# Searching among crystals of space group Cmcm that contain oxygen for a wanted Young's modulus

Which of 11 crystals of space group Cmcm that contain oxygen has a Young's modulus of 252.5 GPa, within 3.0 GPa? To find out, the Young's modulus is calculated for one candidate at a time with PBEsol in the unnamed plane-wave code. From earlier calculations, we know the volume per atom of each candidate. The values are collected in the table below.

| candidate | volume per atom (Å³) |
|---|---|
| NiMoO4 | 12.3 |
| BaSr2O3 | 17.6 |
| SrBiClO2 | 19.5 |
| SrBiIO2 | 22.5 |
| BaMgSO | 19.8 |
| TiAl2O5 | 10.2 |
| SrBiBrO2 | 20.6 |
| Li2CrO4 | 10.6 |
| CaTeO4 | 15.2 |
| MgSeO4 | 12.2 |
| MoO3 | 14.1 |

Among crystals of space group Cmcm that contain oxygen, a larger volume per atom has mostly gone together with a lower Young's modulus in earlier results, and the search uses this to decide which candidate to try.

The search begins with SrBiBrO2, which yields 55.8 GPa. Because the last value is too low, the next candidate should have a smaller volume per atom. TiAl2O5, at 10.2 Å³, is chosen and yields 254.2 GPa. This is within the tolerance around the target of 252.5 GPa, so the crystal sought has been found.